# The density of Ba3Ti2SnO9 (P4/mmm) as a function of biaxial strain in the (100) plane: work so far

At which biaxial strain in the (100) plane does Ba3Ti2SnO9 (P4/mmm) reach a density of 6.480 g/cm³, within 0.007 g/cm³? We settle this with rigid-ion Morse calculations done in LAMMPS 22 Jul 2025. The setup allows runs at -1, -0.5, 0, +0.5 and +1 % only, and nothing in between.

The search begins at 0 %, with a result of 6.442 g/cm³. Our current value was too low. Physics helps here: stretching a crystal usually lowers its density. That fixes the side of the next setting, −0.5 %, and the run there gave 6.475 g/cm³. The value is within the tolerance, and we stopped the search at this point, after two runs in total.